**Searching over the pressure for a wanted density of AlIn5P6 (P-4m2)**

The task is to find the pressure at which AlIn5P6 (P-4m2) has a density of 4.56 g/cm³. A deviation of 0.02 g/cm³ is allowed. Each run uses GFN1-xTB in tblite 0.8.0. The calculations can be done only at 0, 1.5, 3 and 6 GPa.

A first run at 1.5 GPa gives 4.34 g/cm³. The last result was too low. The next step follows from the fact that pressure raises the density. We therefore try 3 GPa. The run gives 4.43 g/cm³.

The last two runs give a linear estimate of about 5.2 GPa. The nearest available setting is 6 GPa. There we get 4.57 g/cm³. The tolerance is met. The search took three runs in total.